The following question is considered: which of 13 crystals that contain cobalt has a formation energy of -0.4676 eV/atom, within 0.0300 eV/atom? The formation energy is obtained with revTPSS in VASP, one candidate after another.

From earlier calculations, the mean nearest-neighbour distance is known for each of the candidates. The table below gives these values.

```
candidate          mean nearest-neighbour distance (Å)
CoMo (CsCl type)                                  2.58
CoPt (R-3m)                                       2.62
CoPd (WC type)                                    2.61
Fe2CoPb (F-43m)                                   2.60
Fe2CoSn (F-43m)                                   2.55
CoRh (R-3m)                                       2.56
FeCo (CsCl type)                                  2.43
CoPt (CsCl type)                                  2.58
AlCo (CsCl type)                                  2.44
Fe2CoSi (F-43m)                                   2.40
TaCo6W (Fm-3m)                                    2.52
Fe2CoGe (F-43m)                                   2.44
Fe3Co2Pt (P4/mmm)                                 2.46
```

In earlier results for crystals that contain cobalt, the formation energy mostly rises with the mean nearest-neighbour distance, a larger mean nearest-neighbour distance going with a higher formation energy. This trend guides the selection.

A value of 0.0992 eV/atom results for CoPt (CsCl type), the first candidate.

This result is too high, so a crystal with a smaller mean nearest-neighbour distance is taken next: Fe2CoSi, with a mean nearest-neighbour distance of 2.40 Å. It gives -0.4593 eV/atom.

Since this value lies within the tolerance, the crystal is identified as the one that was sought, two runs having been made in all.